For LiPd (WC type), the biaxial strain in the (10-10) plane is varied until the volume per atom is 13.747 Å³ within 0.040 Å³. Each run is a PBEsol calculation in VASP. Possible settings: -1.5, 0, +1.5 and +3 % only.

First run at +3 % gives 14.022 Å³. Current result too high, and stretching a crystal usually gives it more volume, so the search moves to 0 %. Result: 13.481 Å³. A straight line through the last two runs reaches the target at about +1.5 %. The nearest available setting is +1.5 %, which gives 13.751 Å³. Close enough to 13.747 Å³, and the search stops here.